This section searches for the biaxial strain in the (10-10) plane that gives SiO2 (P6_222) an in-plane stress of 2.032 GPa, with a tolerance of 0.400 GPa. All runs use MACE-MPA-0, as implemented in MACE 0.3.16. The available settings are limited to -2, -1, +1 and +2 %.

We start at -2 %, which gives -4.320 GPa. It is known that more stretching needs more tensile stress. With the value so far too low, the search moves to +1 %, which yields 2.147 GPa. The result lies within the tolerance, so the search stops here. Interpolation between the runs places exactly 2.032 GPa at about +0.95 %.